### Tuning the minimum optical phonon frequency of ScTaPb2O6 (Amm2) by biaxial strain in the (001) plane

For ScTaPb2O6 (Amm2), the biaxial strain in the (001) plane is sought that gives a minimum optical phonon frequency of 48.8 cm⁻¹, with a tolerance of 1.0 cm⁻¹. All runs use PET-OMat-S in UPET 0.3.1. No setting other than -2, -1, 0, +1 and +2 % can be used in the runs.

The first run is made at 0 % and gives 44.0 cm⁻¹. With the result below the target and only one point available, a probe at -2 % follows and yields 53.5 cm⁻¹. A straight line through the last two runs reaches the target at about -1.0 %. The nearest available setting is -1 %, which gives 48.9 cm⁻¹. The result agrees with the target of 48.8 cm⁻¹ to within the tolerance, so the search is complete after three runs.

All calculations performed are summarised in the following table, in chronological order.

\begin{tabular}{lr}
\hline
strain (\%) & min. optical phonon at Γ (cm⁻¹) \\
\hline
0 & 44.0 \\
-2 & 53.5 \\
-1 & 48.9 \\
\hline
\end{tabular}